The target is a lattice parameter a of 4.58 Å for W2MoSi6 (C222), within 0.01 Å. The setting to vary is pressure. Each run uses PBEsol in VASP 6.6.1. The settings at which a calculation may be performed are restricted to 0, 2.5, 5 and 10 GPa.

The first result is 4.54 Å. It comes from the run at 5 GPa. So far the result was too low. It is known that pressure usually shortens the lattice parameters. That pointed to 2.5 GPa as the next setting. The run gave 4.56 Å.

A linear estimate from the last two runs points to about 0.0 GPa. The run at 0 GPa is the nearest possible. Its value is 4.58 Å. This is within the tolerance. The search ends here.

The table below lists every run. The runs appear in the order in which they were made.

```
pressure (GPa)  a (Å)
5                4.54
2.5              4.56
0                4.58
```